The question addressed was at which biaxial strain in the (001) plane the volume per atom of CdCu2GeSe4 (I-42m) attains 23.60 Å³, within 0.04 Å³. It was answered by PET-OMat-S calculations performed with UPET. Only the settings -2, -1, 0, +1 and +2 % can be used for the runs.

At +1 %, a value of 24.01 Å³ was obtained in the first run. So far the result is too high. It is known that stretching a crystal usually gives it more volume. Accordingly, -1 % is chosen as the next setting, and 23.71 Å³ is obtained. The last two results, joined by a straight line, place the target at about -1.7 %. At -2 %, the nearest setting available, 23.52 Å³ was obtained. Between -2 % and -1 %, which are neighbours among the available settings, the target of 23.60 Å³ is passed, but neither of their results falls within the tolerance. The result closest to the target is that of -2 %, with 23.52 Å³. By a straight line between the two results, the target would be reached at about -1.6 %.

A record of the runs, in the order in which they were made, is given below.

<table>
<tr><th>strain (%)</th><th>volume per atom (Å³)</th></tr>
<tr><td>1</td><td>24.01</td></tr>
<tr><td>-1</td><td>23.71</td></tr>
<tr><td>-2</td><td>23.52</td></tr>
</table>